Among 14 crystals that contain tungsten, we want the one that reaches a density of 12.0 g/cm³, within 0.3 g/cm³. We compute the density with PBEsol in VASP, one crystal after another.

We already know the mean atomic mass of every candidate, so we list it here:

\begin{tabular}{lrr}
\hline
candidate & structure & mean atomic mass (u) \\
\hline
WMo & Ama2 & 140 \\
Zr3NbW2N6 & Cm & 68 \\
RuW & P4/nmm & 142 \\
NbWCN & Pm & 76 \\
TaNbW2Mo2 & Amm2 & 139 \\
TaWO4 & Pmn2\_1 & 71 \\
Nb2W2C3 & I4/mmm & 84 \\
TaNbW4 & Cmme & 168 \\
VW3CN3 & P3m1 & 82 \\
Ni2W3 & Immm & 134 \\
CrW2MoC4 & Cm & 70 \\
WAsO4 & I4\_1/a & 54 \\
TiTaW2Mo4 & R-3m & 123 \\
TiNbW2O8 & Pmmm & 53 \\
\hline
\end{tabular}

For crystals that contain tungsten, earlier results tell us something useful: when the mean atomic mass is higher, the density is mostly higher too. So we let the mean atomic mass steer the search. The first candidate is TaNbW4, which gives 17.2 g/cm³. That lands too high. We choose Nb2W2C3, which has a lower mean atomic mass of 84 u, and get 11.9 g/cm³. This crystal fits 12.0 g/cm³, and the search ends here after two runs.